For NaCrSe2 (C2/m), the aim is to locate the pressure at which the lattice parameter a equals 6.4859 Å within 0.0050 Å. The runs below were done with PET-OMat-S in UPET 0.3.1. Calculations for this entry are available only at 0, 1, 2 and 3 GPa.

A first calculation at 0 GPa returns 6.5524 Å.

So far the result is too high. It is known that pressure usually shortens the lattice parameters, so 1 GPa is the natural next step, and it gives 6.5166 Å.

A straight line through the last two runs reaches the target at about 1.9 GPa. The nearest available setting is 2 GPa, which gives 6.4842 Å.

This meets the target of 6.4859 Å within the tolerance, and the search is complete.